**Candidates from single layers with a required electron affinity**

This search goes through 11 single layers to find one with an electron affinity of 4.15 eV within 0.03 eV. The calculations use LDA in CP2K, one crystal at a time. Structural relaxation had been done separately, with PBE, prior to the calculations reported here.

The table below gives the band gap of the candidates, as obtained in earlier calculations.

| candidate | band gap (eV) |
|---|---|
| GaCl3 | 3.6 |
| BiSb3Te4Se2 | 0.6 |
| ZnCdCl4 | 3.8 |
| Sc4Te5Se | 0.4 |
| InCl3 | 3.5 |
| MgSnP2S6 | 1.8 |
| MnFeP2Se6 | 0.3 |
| GeBiSbTe4 | 0.8 |
| MgCdCl4 | 3.9 |
| AlCl3 | 5.3 |
| MgZnCd2Cl8 | 3.9 |

Earlier results for single layers show that those with a larger band gap mostly have a smaller electron affinity. This guides the choice of the next candidate. The search begins with GeBiSbTe4. Its calculated electron affinity is 4.42 eV. The result lies above the target. We therefore move to a larger band gap and calculate MgSnP2S6 (1.8 eV), which yields 4.16 eV. Since this is within the tolerance of the target, no further crystals need to be examined.